In this example we want to find the biaxial strain in the (0001) plane at which the Debye temperature of CaGaSiH (P3m1) comes to 474 K, within 2 K. We answer this with calculations using PBEsol in Quantum ESPRESSO 7.5. Only -3, -1.5, 0, +1.5 and +3 % are available as settings for the runs, and any answer must be chosen from among them.

We begin with a first run at -3 %, which gives 481 K. Since the first run sat at the edge of the available settings and its value was too high, all remaining candidates lie on one side. Of these, 0 % comes next, and it gives 464 K. The last two runs define a straight line that crosses the target at around -1.8 %. At -1.5 %, the closest setting to that, the result is 475 K. This is close enough to 474 K to count as a match, so no further runs are needed. In total we made three runs.